The aim was to find the biaxial strain in the (001) plane at which TiAlAs (Fdd2) has a mean nearest-neighbour distance of 2.734 Å, to within 0.004 Å, using PET-MAD-S 1.6 calculations in UPET. The available runs are restricted to 0, +1.2, +2.4 and +3.6 %, and intermediate settings were not computed.

A first calculation at 0 % yields 2.647 Å. It is known that stretching a crystal usually moves its atoms apart. As the value so far is too low, the search turned to +1.2 %, where the result was 2.675 Å. A linear estimate from the last two runs points to about +3.7 %. We used +3.6 %, as near to this as possible, and found 2.732 Å. This is within the tolerance, which ends the search after three runs.